In this exercise we search among 14 crystals of space group Cm for one whose band gap is 1.0 eV within 0.1 eV. Each candidate is calculated in turn with r2SCAN in the unnamed code. We start from structures that had already been relaxed with PBE.

Each candidate is listed below together with its mean atomic mass, which is known beforehand.

\begin{tabular}{lr}
\hline
candidate & mean atomic mass (u) \\
\hline
Sc3GaInN5 & 38.94 \\
YGa2InN4 & 49.90 \\
Lu2TaPO8 & 57.49 \\
AlGa2In3As6 & 80.03 \\
Al2SiGeO7 & 24.24 \\
Sc2TaNbAgAu & 111.43 \\
CdHgS2 & 94.28 \\
AlGaO3 & 28.94 \\
ZrWP2O2 & 61.50 \\
AlGa5N6 & 38.30 \\
Al3InSb2P2 & 62.65 \\
LuZrAu3Pt & 175.36 \\
Co5Pt3Si8 & 69.04 \\
GaIn5P6 & 69.14 \\
\hline
\end{tabular}

Earlier results for crystals of space group Cm show that mean atomic mass and band gap mostly move in opposite directions, so that a higher mean atomic mass tends to go with a smaller value of band gap. We use this to guide the choice among the candidates.

The first candidate is LuZrAu3Pt, and its band gap comes out as 0.0 eV. This is too low, so we turn to a crystal with a lower mean atomic mass: Sc2TaNbAgAu, whose mean atomic mass is 111.43 u. It gives 0.0 eV. Since the result is too low, we choose AlGa2In3As6, whose mean atomic mass of 80.03 u is lower. The calculation gives 0.3 eV. We are below the target and therefore move to a lower mean atomic mass. For ZrWP2O2, at 61.50 u, we find 0.0 eV. The step to ZrWP2O2 went against the rule of thumb and away from the target. The mean atomic mass alone does not settle the matter, so we go on. Since the result is too low, we choose AlGa5N6, whose mean atomic mass of 38.30 u is lower. The calculation gives 2.5 eV. From a linear estimate through the last two results, the target should lie at a mean atomic mass near 52.22 u. Of the candidates still open, YGa2InN4 at 49.90 u is nearest. It gives 1.0 eV. We have therefore found the crystal we were looking for, after six runs in total.